A search among crystals of three elements for a chosen effective hole mass

I searched 9 crystals of three elements for an effective hole mass of 0.617 mₑ, allowing 0.040 mₑ. The calculations were made with LDA in GPAW 26.7.0, one candidate after another. The calculations used crystal structures that had previously been relaxed with HSE06+D3.

The table below lists the band gap of each candidate, as known from earlier calculations.

| candidate | structure | band gap (eV) |
|---|---|---|
| GeSeS | Pc | 1.63 |
| H3SeC4 | P2_1/c | 2.45 |
| MoH3F3 | R3m | 2.18 |
| GeSeS | P2_1/c | 1.60 |
| Ga8Se5S3 | P3m1 | 0.93 |
| AgCN | P6mm | 2.05 |
| Al3GaTe10 | P1 | 0.70 |
| AlGa3Te10 | P1 | 0.54 |
| SiBiTe3 | R-3 | 0.70 |

In earlier results for crystals of three elements, the band gaps and effective hole masses mostly rise together, a larger band gap going with a larger effective hole mass. I used this when choosing among the candidates.

I began with Al3GaTe10, whose effective hole mass came out as 0.540 mₑ.

To bring the value up, the next crystal needed a larger band gap. I took Ga8Se5S3, with 0.93 eV, and the result was 0.339 mₑ.

The result for Ga8Se5S3 moved away from the target, against the rule of thumb, so the band gap is evidently not all that counts. I continued the search nonetheless. As the value was too low, I moved to GeSeS (P2_1/c), whose band gap of 1.60 eV is larger. It gave 0.600 mₑ.

This result, 0.600 mₑ for GeSeS (P2_1/c), is within the tolerance, so the search ended after three runs.